We look for the pressure at which SiO2 (P3_221) has a shortest interatomic distance of 1.602 Å, within 0.001 Å, and run r2SCAN calculations in the unnamed plane-wave code to find it. Runs exist only at the following settings: -2, -1, 0, 0.9, 2.1, 4.5 and 9 GPa.

At 0 GPa, the first calculation yields 1.612 Å. Because the value is too high and pressure usually brings the atoms closer together, the search chooses 4.5 GPa next. That run returns 1.607 Å.

A straight line through the last two runs reaches the target at about 9.00 GPa. The nearest available setting is 9 GPa, which gives 1.602 Å. The target, 1.602 Å, is reached within the tolerance, and the search stops.

Here, in chronological order, are all the runs covered above.

```
pressure (GPa)	shortest distance (Å)
0	1.612
4.5	1.607
9	1.602
```